# Screening crystals that contain tin for a given band gap

The task is to find a band gap of 5.4 eV, within 0.1 eV, among 11 crystals that contain tin. Candidates are calculated one at a time using HSE12s in VASP 6.6.1. Before these calculations, all structures were relaxed with a different method, HSE06.

We start from the mean atomic mass of each candidate, already available and shown below.

```
candidate,structure,mean atomic mass (u)
Zn4SiSn3P8,C2,56
SnSiO4,P6_3mc,35
SnSiO4,P4_122,35
SnO2,fluorite,50
SnO2,Pa-3,50
Si3SnO8,P3m1,28
SnO2,Fd-3m,50
SnSiO4,Pmma,35
SnS,Cmcm,75
SnSiO4,F-43m,35
SnO2,rutile,50
```

Among crystals that contain tin, a higher mean atomic mass has mostly gone with a smaller band gap in earlier results, and the search uses this as a guide. The first result, for SnO2 (Pa-3), is 3.0 eV. Too low. The next choice is Si3SnO8, whose mean atomic mass of 28 u is lower, and its result is 5.6 eV. This is too high, so the next candidate has a higher mean atomic mass: SnSiO4 (P6_3mc), with 35 u. It gives 5.4 eV. That meets the target of 5.4 eV within the tolerance. The search ends here, after three runs.